Which of 11 crystals that contain magnesium has a minimum direct gap of 2.1 eV within 0.1 eV? To answer this, candidates were calculated one after another using SCAN+rVV10 as implemented in VASP. The mean atomic mass of each candidate is already known and is listed below.

| candidate | mean atomic mass (u) |
|---|---|
| Mg2ZnCdTe4 (P3m1) | 92 |
| Mg2TiGeO6 (C2/m) | 27 |
| MgPb2S3 (Immm) | 89 |
| MgCd2S3 (Immm) | 58 |
| MgGaInS4 (R3m) | 48 |
| MgHfN2 (P3m1) | 58 |
| Li2MgSiSe3S (Cm) | 42 |
| Mg2GeSnO6 (C2/m) | 34 |
| Mg2SiGeO6 (C2/m) | 25 |
| MgZn3Se4 (P-4m2) | 67 |
| MgCN2 (R-3m) | 16 |

Previous results for crystals that contain magnesium show a general tendency for the minimum direct gap to be smaller when the mean atomic mass is higher, and candidates were chosen with this in mind. The first candidate is MgCN2, for which the minimum direct gap comes out at 5.1 eV. Being above the target, this result points to a higher mean atomic mass. MgZn3Se4, with 67 u, was therefore calculated next and gives 2.1 eV. This crystal is therefore the one sought, and the search ends here.